Finding the right share of O replaced by Se for a chosen mean nearest-neighbour distance in HfTa3O8 (Pmmm)

We look for the share of O replaced by Se that gives HfTa3O8 (Pmmm) a mean nearest-neighbour distance of 2.416 Å, within 0.030 Å. Each run is a MACE-MPA-0 calculation in MACE 0.3.16. Runs were possible at a fixed set of settings only. These were 0, 37.5, 62.5, 87.5 and 100 %.

We start at 100 %. The result is 2.568 Å. The first run sat at one end of the range of settings, and its value was too high. That leaves only settings on one side. The next run uses 87.5 %. It gives 2.427 Å. This is close enough to the target of 2.416 Å. The search stops after two runs.